**Identifying a crystal with a specified degree of spin polarisation near the Fermi level among crystals of space group P-62m**

The task is to identify, among 8 crystals of space group P-62m, one with a degree of spin polarisation near the Fermi level of 79.46 % within 3.00 %. Calculations with r2SCAN in VASP 6.6.1 are carried out for one candidate at a time. The volume per atom of each candidate is known from earlier calculations and is listed below.

```json
[
  {"candidate": "MnRhAs", "volume per atom (Å³)": 15.06},
  {"candidate": "TiCoGe", "volume per atom (Å³)": 13.54},
  {"candidate": "Sc3TiO6", "volume per atom (Å³)": 14.16},
  {"candidate": "MnFeP", "volume per atom (Å³)": 11.52},
  {"candidate": "MnFeBi", "volume per atom (Å³)": 18.65},
  {"candidate": "MnFeSb", "volume per atom (Å³)": 16.36},
  {"candidate": "Y3CrO6", "volume per atom (Å³)": 16.92},
  {"candidate": "Y3CoO6", "volume per atom (Å³)": 16.82}
]
```

Among crystals of space group P-62m, earlier results indicate that a larger volume per atom mostly goes with a higher degree of spin polarisation near the Fermi level. The selection of candidates is guided accordingly.

The search started from Y3CrO6, for which the calculated degree of spin polarisation near the Fermi level is 100.00 %.

Because the result is too high, a candidate with a smaller volume per atom followed, namely MnRhAs with 15.06 Å³. The calculated value is 22.56 %.

Joining the last two results by a straight line gives a volume per atom of about 16.43 Å³ for the target. Among those left, MnFeSb (16.36 Å³) is nearest, and its result was 33.03 %.

Since the value falls short of the target, the next candidate was chosen with a larger volume per atom. This is Y3CoO6, at 16.82 Å³, and the result was 93.18 %.

The search has concluded without a match. On the basis of the results so far and the rule that guided the search, the wanted crystal should have a volume per atom between 16.36 Å³ and 16.82 Å³, but none of the untried candidates falls in that interval. The closest result was that of Y3CoO6, at 93.18 %.